For Cs2O (R-3m), we vary the biaxial strain in the (0001) plane until the band gap matches 0.898 eV to within 0.006 eV, calculated with AM05 in SIESTA. Runs can be carried out only at -1, 0, +1 and +2 %, with no intermediate settings.

Starting from 0 %, the calculation gives 0.854 eV.

This is too low, and one run does not show which direction raises it. A second run at +1 % gives 0.810 eV.

From a straight line through the last two runs, the target lies near -1.0 %. Running at the nearest setting, -1 %, yields 0.900 eV.

The search is complete after three runs, since this value matches the target within the tolerance.